Which crystal should we pick? The candidates are 15 crystals of three elements. The goal is an elastic constant C44 of 59.8 GPa, within 3.0 GPa. We compute the elastic constant C44 of each candidate separately, with SevenNet-0 in SevenNet 0.13.0.

Earlier calculations give the volume per atom of each candidate. They are listed below.

```
candidate          structure  volume per atom (Å³)
ScInO3                  R-3c                 12.77
Zr10Al3Sn3             P-62m                 22.19
AlInO3                  R-3c                 10.33
Al2CuPt               P4/mmm                 14.06
Co2Ni3Pt3               P4mm                 12.81
YCuO3       cubic perovskite                 10.83
YScTe2                  R-3m                 27.50
K2Ba3Sr3                 R3m                 59.81
TaNb5C6                P-62m                 11.38
Fe2ReSi              Heusler                 11.54
GaInSb2                 P3m1                 33.29
Al4InN5                  R3m                 11.68
Al6CoPt3                P3m1                 15.67
ScCuS2                  R-3m                 21.90
AlGa2N3                 P3m1                 11.36
```

We can use a trend seen in crystals of three elements. Those with a larger volume per atom mostly have a lower elastic constant C44. The first candidate is YCuO3. Its elastic constant C44 comes out at 68.7 GPa. Above the target, so the next candidate should have a larger volume per atom. Al2CuPt, at 14.06 Å³, gives 27.3 GPa. From a straight line through the last two results, we expect the target near a volume per atom of 11.52 Å³. Among those left, Fe2ReSi is nearest, with 11.54 Å³. There we get 58.1 GPa. That does it. Fe2ReSi gives 58.1 GPa and meets the target of 59.8 GPa, after three runs.